# Finding a target surface energy among films with (110) faces

Goal: pick, from 10 films with (110) faces, a crystal with a surface energy of 1.2 J/m² within 0.1 J/m². The surface energy comes from PBEsol+D3 runs in SIESTA 5.4.2, one candidate at a time.

The table below lists the mean nearest-neighbour distance of each candidate from earlier calculations.

| candidate | crystal structure | film | mean nearest-neighbour distance (Å) |
|---|---|---|---|
| K2Zn6O7(110) | P4_2/mnm | 7.7 Å | 2.0027 |
| GaCuSe2(110) | I-42d | 5.9 Å | 2.3805 |
| ZnF2(110) | rutile | 6.8 Å | 1.9683 |
| Sn2IF3(110) | Cmcm | 8.1 Å | 2.3684 |
| RbI(110) | CsCl type | 9.2 Å | 3.7492 |
| ZnO(110) | zinc blende | 6.4 Å | 1.9064 |
| Zn2CdO3(110) | Cmc2_1 | 10.1 Å | 1.9689 |
| ZnS(110) | zinc blende | 5.8 Å | 2.2863 |
| CdTe(110) | zinc blende | 18.4 Å | 2.7744 |
| In2Ge2O7(110) | C2/m | 16.0 Å | 1.8473 |

Within films with (110) faces, a larger mean nearest-neighbour distance mostly means a lower surface energy, as earlier results show. This trend steers the selection.

First, CdTe(110) yields 0.4 J/m².

Below target. Next comes In2Ge2O7(110), with a smaller mean nearest-neighbour distance (1.8473 Å), and the result is 1.2 J/m².

This crystal satisfies the target of 1.2 J/m² within the tolerance, and the search closes after two runs.